For AlGaO3 (R-3), the surface energy depends on the thickness of a film with (10-11) faces. Runs with PBEsol in Quantum ESPRESSO are used to find where it equals 1.974 J/m², within 0.005 J/m². Only the settings 4, 8.1, 12.1 and 16.1 Å can be computed.

We begin at 16.1 Å. The result is 1.987 J/m².

The opening run sat at one end of the range of settings. Its value is too high. This leaves only the settings on one side. The search continues with 8.1 Å, which yields 1.932 J/m².

The results at 8.1 Å and 16.1 Å bracket the target. A run at 12.1 Å, which lies between them, yields 1.975 J/m².

With this result the target is met within the tolerance. In total the search took three runs.